We search 9 crystals of four elements for a minimum direct gap of 1.7 eV within 0.1 eV, running r2SCAN in VASP 6.6.1 on one candidate after another. These calculations use structures previously relaxed with PBEsol. The table below lists the known mean atomic mass of each candidate.

\begin{tabular}{lr}
\hline
candidate & mean atomic mass (u) \\
\hline
Cs2InCuCl6 (P-3m1) & 66 \\
Al4Ga3As2P5 (R3m) & 44 \\
KTi2AlO6 (Amm2) & 26 \\
Ba2TaAlO6 (P4/mmm) & 58 \\
Al2GaInO6 (P-3m1) & 33 \\
HfSi2SnO8 (I-4m2) & 40 \\
MgAlGaO4 (Imma) & 26 \\
Sr2LaTaO6 (Pmm2) & 59 \\
AlGaInN3 (P3m1) & 42 \\
\hline
\end{tabular}

The choice draws on earlier results for crystals of four elements: where the mean atomic mass is higher, the minimum direct gap is mostly smaller. Starting with KTi2AlO6, we obtain 3.6 eV. To bring the value down, we pick a crystal with a higher mean atomic mass, Al4Ga3As2P5 at 44 u. It gives 1.7 eV. This crystal meets the target of 1.7 eV, so the search ends after two runs.